The mean nearest-neighbour distance of 12 crystals of four elements is calculated one candidate after another with r2SCAN+D3(BJ) in VASP, until one is within 0.0300 Å of 2.0122 Å. The mean atomic mass of each candidate is already known and is listed below.

```json
[
  {"candidate": "Bi2Sb2Te3S3", "structure": "Cm", "mean atomic mass (u)": 114.05},
  {"candidate": "ZrPt2Te3Se3", "structure": "Cm", "mean atomic mass (u)": 122.34},
  {"candidate": "ZnCd5Se3S3", "structure": "P3m1", "mean atomic mass (u)": 80.04},
  {"candidate": "Hf2Sn2SeS7", "structure": "P3m1", "mean atomic mass (u)": 74.82},
  {"candidate": "NbSnSe2S2", "structure": "P3m1", "mean atomic mass (u)": 72.28},
  {"candidate": "W3SnTe5Se3", "structure": "Pm", "mean atomic mass (u)": 128.76},
  {"candidate": "GaAuSeS", "structure": "Cm", "mean atomic mass (u)": 94.43},
  {"candidate": "In2B2PN3", "structure": "P3m1", "mean atomic mass (u)": 40.53},
  {"candidate": "ZrSn3Se2S6", "structure": "C2/m", "mean atomic mass (u)": 66.47},
  {"candidate": "NbWTe2Se2", "structure": "P3m1", "mean atomic mass (u)": 114.98},
  {"candidate": "Hf4TiSe8S2", "structure": "P3m1", "mean atomic mass (u)": 97.18},
  {"candidate": "YAl2B3N6", "structure": "P-6m2", "mean atomic mass (u)": 21.61}
]
```

Among crystals of four elements, a higher mean atomic mass has mostly gone together with a larger mean nearest-neighbour distance in earlier results, and the choice was made accordingly. The search begins with Hf2Sn2SeS7, which gives 2.5644 Å. Because the result is too high, YAl2B3N6 is calculated next, as its mean atomic mass of 21.61 u is lower. It gives 1.7577 Å. A straight line through the last two results puts the target at a mean atomic mass of about 38.40 u. Of the crystals left, In2B2PN3 comes nearest, at 40.53 u, and gives 1.9957 Å. The search ends here, as this crystal fits the target. In total, three runs were made.